Among 11 crystals of space group P3m1 that contain nitrogen, which has an elastic constant C33 of 145.77 GPa? We accept a deviation of 10.00 GPa. The elastic constant C33 comes from PET-OMat-S calculations in UPET, one candidate at a time.

The volume per atom of every candidate is known from earlier calculations. The table lists them.

```
candidate	volume per atom (Å³)
HfTaNbN3	11.185
ZrTaNbN3	11.306
AlFeAsN	15.788
TiVCrN3	9.023
Ga3InAsN3	15.431
In3SbPN	25.544
ZrHfRuN3	11.074
Al2Ga2PN3	13.086
TiTaNbN3	10.499
HfCrWN3	10.219
GePbAsN	19.870
```

A guide for crystals of space group P3m1 that contain nitrogen: when the volume per atom is larger, the elastic constant C33 is mostly lower. Earlier results show this.

ZrHfRuN3 is tried first. Its elastic constant C33 is 313.31 GPa. This lies above the target. We move to a larger volume per atom and pick GePbAsN (19.870 Å³). It gives 101.37 GPa. That is too low. So we take a crystal with a smaller volume per atom: AlFeAsN, at 15.788 Å³. It gives 149.21 GPa. The target was 145.77 GPa, and this crystal meets it. We stop after three runs.